# Search over share of Se replaced by Te for a target mean nearest-neighbour distance of In6Se5S (Cm)

It is to be determined at which share of Se replaced by Te the mean nearest-neighbour distance of In6Se5S (Cm) is 2.66 Å, with a tolerance of 0.01 Å. SevenNet-l3i5+D3(BJ) calculations in SevenNet 0.13.0 are used for this. The runs are limited to 0, 40, 60, 80 and 100 %, and no other settings can be calculated.

A first run was made at 60 %, giving 2.73 Å. A second run at 40 % was needed, because the value was too high and one run alone gives no direction. It yielded 2.71 Å. The direction of the last step was correct, but it did not go far enough. At 0 %, further on, 2.66 Å was obtained. The tolerance is met, so the search is ended here.